**The strain along [100] under uniaxial stress at which SiGe2Sn (P-4m2) reaches a target density**

The density of SiGe2Sn (P-4m2) is calculated at several values of strain along [100] under uniaxial stress with rSCAN in VASP, until it reaches 4.901 g/cm³ to within 0.005 g/cm³. The settings open to calculation are limited to -3, -2, -1 and 0 %.

At 0 %, the first calculation gives 4.875 g/cm³. At this stage the result is too low. It is known that stretching a crystal usually lowers its density, so the search moved to −1 %, which gave 4.904 g/cm³. This meets the target within the tolerance, so the search is complete after two runs. By interpolation, a value of exactly 4.901 g/cm³ corresponds to about −0.90 %.